**Search for a band gap target among crystals of 5 elements**

This section searches 12 crystals of 5 elements for a band gap of 2.27 eV within 0.10 eV, calculating one candidate after another with PBE in VASP 6.6.1.

For each candidate, the mean nearest-neighbour distance is available from earlier calculations. The values are these:

| candidate | structure | mean nearest-neighbour distance (Å) |
|---|---|---|
| Si3GeC2S2O2 | P1 | 1.8054 |
| ZrHfTaNbO8 | Cmm2 | 2.0496 |
| Al8CoCuPtRh | Cmmm | 2.4981 |
| Zn4CdTe2Se2S | Cm | 2.4955 |
| CoNiPd2Si2Sn2 | Pm | 2.4021 |
| Hf4SiGeSn2O16 | P-4m2 | 1.8763 |
| ZrHfSn2Pb4O12 | Amm2 | 2.1496 |
| NaLiSc4Au2O8 | P-1 | 2.0318 |
| Ga5SbAsPN2 | Cm | 2.1587 |
| Hf4As2BrClO4 | P1 | 2.2570 |
| Al2Ga2InSbAs4 | Cm | 2.5191 |
| BaSrCrBiO6 | F-43m | 2.1455 |

Rule from earlier results, limited to crystals of 5 elements: a larger mean nearest-neighbour distance mostly goes with a smaller band gap. This rule guides the choice.

Run 1: ZrHfTaNbO8, 0.00 eV. Since the value lies below the target, Si3GeC2S2O2 is chosen for its smaller mean nearest-neighbour distance of 1.8054 Å. It yields 2.32 eV. With this result the crystal matches the target of 2.27 eV within the tolerance, and the search stops.